### Screening crystals of space group I-4 for a chosen band gap

Task: find which of 8 crystals of space group I-4 had a band gap of 1.09 eV, within 0.10 eV. The band gap was calculated with PBEsol+D3(BJ) in GPAW 26.7.0, one candidate at a time. The crystal structures had been relaxed with PBEsol before these calculations. Before the runs, the mean atomic mass of all candidates was available, as follows.

| candidate | mean atomic mass (u) |
|---|---|
| GeSnSe4 | 84.54 |
| AlGaCdS4 | 48.19 |
| MgZnSi2As4 | 55.69 |
| GaAuHg2Te4 | 147.28 |
| Mg2SiSnP4 | 39.91 |
| Al2AsPO8 | 23.99 |
| GaCuHg2Te4 | 130.61 |
| GaAgHg2Te4 | 136.15 |

For crystals of space group I-4, earlier results showed mean atomic mass and band gap moving in opposite directions: where the mean atomic mass was higher, the band gap was mostly smaller. The candidates were chosen accordingly. First candidate: GaAgHg2Te4. Its band gap came out as 0.00 eV. Below target, so the search went to GeSnSe4, whose mean atomic mass of 84.54 u is lower. Result: 1.18 eV. That matched the target of 1.09 eV within the tolerance, and the search among crystals stopped here.